## Minimum optical phonon frequency of IrTe2 (CdI2 type) as a function of biaxial strain in the (0001) plane

We look for the biaxial strain in the (0001) plane at which IrTe2 (CdI2 type) has a minimum optical phonon frequency of 108.5 cm⁻¹, within 0.7 cm⁻¹. The runs use PBE+D3(BJ) in VASP 6.6.1. Admissible settings: 0, +1, +2 and +3 %. No intermediate values can be computed.

The search begins at 0 %, where the value is 122.9 cm⁻¹. The first run used a setting at one end of the range, and its value was too high. Only settings on one side remain, so the next run uses +2 %. It gives 114.1 cm⁻¹.

Fitting a straight line to the last two runs gives roughly +3.3 %. The closest setting is +3 %, where the value is 108.8 cm⁻¹. The result lies within the tolerance, and the search stops here, after three runs.